**Tuning the band gap of Cs2LiGaF6 (P-3m1) by share of F replaced by H**

At which share of F replaced by H does the band gap of Cs2LiGaF6 (P-3m1) come to 6.37 eV, within 0.20 eV? We answer this with PBEsol calculations in the unnamed plane-wave code. Runs are available at 0, 16.7, 66.7, 83.3 and 100 % and at no other setting.

The first run, at 66.7 %, gives 2.33 eV. The result is too low. One point does not fix the direction, so we test 0 %, which yields 6.42 eV. This is within the tolerance, so the search ends. Between the runs, the value would reach exactly 6.37 eV at about 0.8 %.